## The maximum zone-centre phonon frequency without LO shift across crystals of the WC type and the search for a match

Our target is a maximum zone-centre phonon frequency without LO shift of 333.76 cm⁻¹, within 10.00 cm⁻¹, among 9 crystals of the WC type. Candidates are calculated one at a time with LDA in GPAW.

The mean nearest-neighbour distance of each candidate is known from earlier calculations and is listed below.

| candidate | mean nearest-neighbour distance (Å) |
|---|---|
| CuIr | 2.605 |
| HfS | 2.563 |
| TaAs | 2.586 |
| NiAg | 2.640 |
| LaY | 3.520 |
| ZrS | 2.590 |
| TiS | 2.430 |
| NbC | 2.240 |
| TaC | 2.241 |

Earlier results for crystals of the WC type show that those with a larger mean nearest-neighbour distance mostly have a lower maximum zone-centre phonon frequency without LO shift, and we use this to guide the choice among them.

The search starts with LaY, which gives 103.48 cm⁻¹. Being below the target, this calls for a candidate with a smaller mean nearest-neighbour distance. NiAg, at 2.640 Å, gives 254.94 cm⁻¹. Since the value is too low, the next candidate should have a smaller mean nearest-neighbour distance. We chose TiS, with 2.430 Å, and found 397.48 cm⁻¹. From a linear estimate based on the last two results, the target corresponds to a mean nearest-neighbour distance near 2.524 Å. The closest remaining candidate is HfS (2.563 Å), which yields 330.14 cm⁻¹. This meets the target of 333.76 cm⁻¹ within the tolerance, so the search ends with this crystal.